At which strain along [001] under uniaxial stress does the mean nearest-neighbour distance of TaVGe4 (Pmc2_1) reach 2.5874 Å, within 0.0005 Å? To answer this, we ran PBEsol calculations in GPAW 26.7.0. Runs exist for -1, 0, +1 and +2 % and for no other settings.

The search begins at 0 %, with a result of 2.5806 Å. So far the result is too low. We know that stretching a crystal usually moves its atoms apart, so the search moves to +2 %. That run gives 2.5872 Å. That result is within the tolerance, which ends the search.